Looking for the pressure that puts the volume per atom of FeAs2 (Pnnm) at 14.39 Å³ to within 0.05 Å³, using PBEsol calculations in the unnamed code. The available settings are limited to -2, -1, 0, 0.3, 0.7, 1.5, 3, 5 and 10 GPa, and the answer must be sought among these.

At -2 GPa the first run comes out at 14.86 Å³. 0.3 GPa is the next setting to try, since the current value is too high and pressure lowers the volume per atom. It comes out at 14.63 Å³. Going by a linear estimate, about 2.70 GPa. The nearest setting is 3 GPa, giving 14.40 Å³. This falls within the tolerance of the target, and the search ends after three runs.